Among 15 films with (10-10) faces, one with a surface energy of 3.37 J/m² (within 0.10 J/m²) is sought. Candidates are calculated one after the other with PET-OMAD-S in UPET. The following table lists the previously calculated mean nearest-neighbour distance of each candidate.

```
candidate,crystal structure,film,mean nearest-neighbour distance (Å)
LiAuSn2(10-10),P-3m1,11.2 Å,2.69
ScRuGe(10-10),P-62m,17.8 Å,2.56
Mo2C(10-10),P-31m,13.5 Å,2.07
TaCr2(10-10),P6_3/mmc,4.2 Å,2.39
Zr2AlC(10-10),P6_3/mmc,8.5 Å,2.37
AlSb(10-10),wurtzite,3.8 Å,2.62
Pt2Si(10-10),P-62m,16.9 Å,2.41
Mg2Zn3SnSe3S3(10-10),P31m,12.1 Å,2.40
YF3(10-10),P-3m1,17.0 Å,2.22
Ta2NbN3(10-10),P-62m,8.9 Å,2.13
GaSb(10-10),wurtzite,7.6 Å,2.61
Hf2CN(10-10),R-3m,4.6 Å,2.09
MgAl(10-10),R-3m,9.6 Å,2.85
HgSe(10-10),wurtzite,7.5 Å,2.58
CdSn3Se4(10-10),R-3m,4.8 Å,2.67
```

For films with (10-10) faces, earlier results show that a larger mean nearest-neighbour distance mostly goes with a lower surface energy. This was used to guide the choice.

Starting with GaSb(10-10), a value of 0.45 J/m² is found. As the result is below the target, Mo2C(10-10) was chosen next for its smaller mean nearest-neighbour distance (2.07 Å). This gives 3.33 J/m². This crystal meets the tolerance and is the one that was looked for.